Calculations with PBE in the unnamed code are used to determine the biaxial strain in the plane normal to [111] at which ZrC (rock salt) has a shortest interatomic distance of 2.369 Å, within 0.002 Å. Calculations are available only at -1.67, -1.25, 0, +1.25, +2.08 and +2.5 %, so the question can be answered only for these settings.

A first calculation is made at 0 % and gives 2.354 Å. Given that stretching a crystal usually moves its atoms apart, and that the present value is too low, the setting +1.25 % follows. Its result is 2.369 Å. This lies within the tolerance, and the search ends.